Calculations with GFN1-xTB in tblite 0.8.0 are used to search 10 crystals that contain aluminium for one with a maximum zone-centre phonon frequency without LO shift of 322.6 cm⁻¹, within 4.0 cm⁻¹. Only one candidate is calculated at a time.

The mean atomic mass of each candidate is already known and is listed below.

```
candidate,structure,mean atomic mass (u)
Al2GaAsP2,Cm,43
AlGa3In2P6,Cm,54
Ga3AlAs4,Cm,67
AlGa3SbP3,R3m,56
AlIn2P3,P3m1,58
Al5GaAs3P3,Cm,44
YAl2Ga5O12,R3,34
Al4SbP3,Cm,40
AlGa3SbP3,P3m1,56
Al4GaInAs6,P3m1,62
```

Earlier results for crystals that contain aluminium show a tendency for a higher mean atomic mass to go with a lower maximum zone-centre phonon frequency without LO shift, and this tendency guides the search. For Al2GaAsP2, taken first, the maximum zone-centre phonon frequency without LO shift comes out as 404.3 cm⁻¹. This is too high, so a crystal with a higher mean atomic mass is taken next: AlGa3In2P6, whose mean atomic mass is 54 u. It gives 341.8 cm⁻¹. A value above the target calls for a crystal with a higher mean atomic mass. The choice falls on AlGa3SbP3 (R3m) (56 u), which yields 364.6 cm⁻¹. For AlGa3SbP3 (R3m), the value departs from the target instead of approaching it, which shows that the mean atomic mass is not the only factor. The search goes on. As the result is too high, Al4GaInAs6 is taken next, its mean atomic mass of 62 u being higher. The calculation gives 367.9 cm⁻¹. The result for Al4GaInAs6 has moved away from the target, contrary to the rule of thumb, so the mean atomic mass is evidently not all that matters. The search is nevertheless continued. As the result is too high, Ga3AlAs4 is taken next, its mean atomic mass of 67 u being higher. The calculation gives 323.4 cm⁻¹. The search is concluded here, as this crystal gives the required value.